# Tuning the volume per atom of LaYSc2O6 (I-42m) by biaxial strain in the (110) plane

I want to find the biaxial strain in the (110) plane at which LaYSc2O6 (I-42m) has a volume per atom of 12.632 Å³, within 0.010 Å³. For this, I run PBEsol calculations in VASP 6.6.1. The set of settings I can compute is fixed to 0, +0.5, +1 and +1.5 %, and no other setting can be checked.

My first calculation is at 0 %, with a result of 12.555 Å³. The result so far is too low. Since stretching a crystal usually gives it more volume, I move to +1 %, which gives 12.700 Å³. From a straight line through the last two results, I expect the target near +0.53 %. At +0.5 %, the nearest setting I can use, the result is 12.627 Å³. That meets the target of 12.632 Å³ within the tolerance, and the search ends after three runs.